### A crystal with the wanted effective electron mass among crystals of three elements

This entry follows a search through 13 crystals of three elements for an effective electron mass of 0.75 mₑ, within 0.02 mₑ. Each candidate is calculated in turn with PBE+D3(BJ), using ABINIT 10.8.3. Earlier calculations give the minimum direct gap of each candidate, listed below.

| candidate | structure | minimum direct gap (eV) |
|---|---|---|
| In8Se5S3 | P3m1 | 0.45 |
| SiSnS4 | P2/m | 1.10 |
| SiCO4 | Cmmm | 2.52 |
| B2PN | P-6m2 | 0.52 |
| CdSnS2 | R3m | 0.73 |
| Al3Ga5Te8 | P3m1 | 0.85 |
| BeBrCl | Pbam | 5.98 |
| HgIBr | P-4m2 | 0.87 |
| In3Se2S | Cm | 0.44 |
| Al3Ga5S8 | P3m1 | 1.97 |
| MgB2Cl8 | P-3m1 | 3.48 |
| Zn2PI | P3m1 | 0.84 |
| Ge2CO2 | I-4m2 | 1.47 |

Earlier results for crystals of three elements show that those with a larger minimum direct gap mostly have a larger effective electron mass. This helps decide which candidate to try next.

A first calculation for B2PN gives an effective electron mass of 0.28 mₑ. That is too low, so next comes a crystal with a larger minimum direct gap: MgB2Cl8, at 3.48 eV. It gives 0.75 mₑ. This crystal is the one we were after, and the search ends.